For Si3Ge3N8 (Pm), we look for the biaxial strain in the (010) plane that brings the minimum direct gap to 3.17 eV, allowing a deviation of 0.03 eV, and we do so by running PBEsol calculations in VASP. We should keep in mind that runs are possible only at -0.8, 0, +0.8 and +1.6 %.

Our first run is made at 0 % and returns 3.34 eV.

This is too high, and a single run does not tell us which way to move, so we make a second run at +1.6 %. It gives 2.96 eV.

A straight line through the last two runs reaches the target at about +0.72 %. The nearest available setting is +0.8 %, which gives 3.17 eV.

This meets the target of 3.17 eV within the tolerance, which brings the search to an end.